Which of the crystals with the Heusler structure that contain silicon has the wanted density

Aim: among 17 crystals with the Heusler structure that contain silicon, find one with a density of 8.051 g/cm³, within 0.200 g/cm³. Candidates are calculated one by one with SevenNet-l3i5 in SevenNet 0.13.0. Known in advance for every candidate is its mean atomic mass, given here.

| candidate | mean atomic mass (u) |
|---|---|
| MnFe2Si | 48.7 |
| MnRu2Si | 71.3 |
| Zn2FeSi | 53.7 |
| Zr2TiSi | 64.6 |
| MgIr2Si | 109.2 |
| CoNi2Si | 51.1 |
| Ru2SiGe | 75.7 |
| BeCo2Si | 38.7 |
| Ru2SiAs | 76.3 |
| Ni2OsSi | 83.9 |
| Ni2ReSi | 82.9 |
| MnNi2Si | 50.1 |
| FeCo2Si | 50.4 |
| Mn2FeSi | 48.5 |
| MnCo2Si | 50.2 |
| Co2MoSi | 60.5 |
| FeRu2Si | 71.5 |

Earlier results for crystals with the Heusler structure that contain silicon show that those with a higher mean atomic mass mostly have a higher density. This guides the choice here, though the rule is drawn from crystals with the Heusler structure that contain silicon only.

1. For MgIr2Si, the first candidate, the density is 13.192 g/cm³.
2. Too high. The next candidate should have a lower mean atomic mass, so Co2MoSi (60.5 u) is tried. It gives 8.183 g/cm³.

This is the crystal that was looked for, so the search ends here.